Which biaxial strain in the (001) plane gives ZrMo2 (cubic Laves) a strain normal to the plane of -1.49 %? A result within 0.30 % counts as a hit. Runs are made with PBEsol in the unnamed plane-wave code. The calculations can be done only at -2.4, -1.2, +1.2 and +2.4 %.

A first run at -2.4 % gives 3.04 %. Our value is too high. It is known that a crystal that is stretched in a plane usually gets thinner across it. This points to -1.2 % as the next setting. With -1.2 %, the value is 1.48 %.

Draw a straight line through the last two results. It meets the target near +1.1 %. The closest setting we can use is +1.2 %, which gives -1.42 %. This value is close enough to the target. No further runs are needed.